Among 9 crystals that contain indium, one with a band gap of 0.45 eV, within 0.10 eV, is sought. Calculations use PW91 in VASP, one candidate per run. For guidance, the already known mean atomic mass of the candidates is tabulated below.

```
candidate    structure  mean atomic mass (u)
Al2GaInO6           R3                 33.45
InSb         rock salt                118.29
InAs       zinc blende                 94.87
In2Ag3Sn2         C2/m                112.95
GaInN2           P-4m2                 53.14
AlInAsP           Pmm2                 61.92
InN            WC type                 64.41
AlGa2InO6           R3                 37.72
Nb3In            Pm-3n                 98.38
```

The choice of candidate follows a trend seen in earlier results for crystals that contain indium. There, a higher mean atomic mass mostly comes with a smaller band gap.

First run: InN, giving 0.00 eV. Since the value falls short of the target, GaInN2 is chosen next for its lower mean atomic mass of 53.14 u. Result: 0.20 eV. A straight line through the last two results places the target at a mean atomic mass of about 39.05 u. Of the remaining candidates, AlGa2InO6 is nearest, at 37.72 u, and gives 2.44 eV. Search closed without a match. The results so far and the search rule place the wanted crystal at a mean atomic mass between 37.72 u and 53.14 u. None of the untried candidates falls in that interval. Closest result: GaInN2, at 0.20 eV.